The task is to find which of 11 crystals of three elements has a minimum direct gap of 1.626 eV, within 0.100 eV. The minimum direct gap is calculated for one candidate at a time with AM05 in Quantum ESPRESSO. The calculations were performed on structures previously relaxed with PBEsol. The following table lists the candidates with their mean atomic masses, which are known beforehand.

```
candidate,mean atomic mass (u)
Sr3Ti2O7 (I4/mmm),39
Mg3ZnO4 (R-3m),25
ScInO3 (P6_3/mmc),42
CaZnO2 (P3m1),34
AlPSe4 (I-4),62
ScGaN2 (R-3m),36
ZnCdSe2 (P3m1),84
Al2GaN3 (Immm),28
LaNbO4 (C2/c),49
Cd5Se4S (R3m),91
FeTeSe (Pmn2_1),87
```

The selection uses a trend from earlier results for crystals of three elements: where the mean atomic mass is higher, the minimum direct gap is mostly smaller. The search starts with Al2GaN3, which gives 2.796 eV. Too high. Moving to a higher mean atomic mass, the next run is LaNbO4 (mean atomic mass 49 u), with a result of 3.821 eV. With LaNbO4 the deviation increased, against the expected trend. The mean atomic mass alone does not account for the result, so further runs follow. Since the value is above the target, Cd5Se4S is chosen next for its higher mean atomic mass of 91 u. It yields 0.545 eV. From a straight line through the two most recent results, the target lies at a mean atomic mass of about 77 u. The next run is therefore ZnCdSe2 (mean atomic mass 84 u), giving 0.710 eV. The result falls short of the target. The next candidate has a lower mean atomic mass: AlPSe4 (62 u), which gives 1.539 eV. The result matches the target, which identifies this crystal as the one sought and ends the search.